Target: a minimum direct gap of 4.621 eV, within 0.100 eV, among 8 crystals of space group I4/mmm that contain oxygen. Method: AM05 in VASP 6.6.1, one candidate per run. The following values of volume per atom come from earlier calculations on the candidates.

| candidate | volume per atom (Å³) |
|---|---|
| Ba2GeO4 | 14.707 |
| Bi2SeO2 | 18.285 |
| Ba2ZrO4 | 16.680 |
| Ca2SiO4 | 10.569 |
| Sr2SiO4 | 11.989 |
| Sr3Ti2O7 | 12.864 |
| BaO2 | 16.244 |
| Ba2SnO4 | 16.328 |

The choice of candidates is guided by a trend seen in earlier results for crystals of space group I4/mmm that contain oxygen: where the volume per atom is larger, the minimum direct gap is mostly smaller.

We start with Bi2SeO2. Its minimum direct gap comes out as 1.440 eV. The value is too low. We move to a smaller volume per atom and take Sr2SiO4 (11.989 Å³), which gives 4.636 eV. This crystal is the one that was looked for, so the search ends here.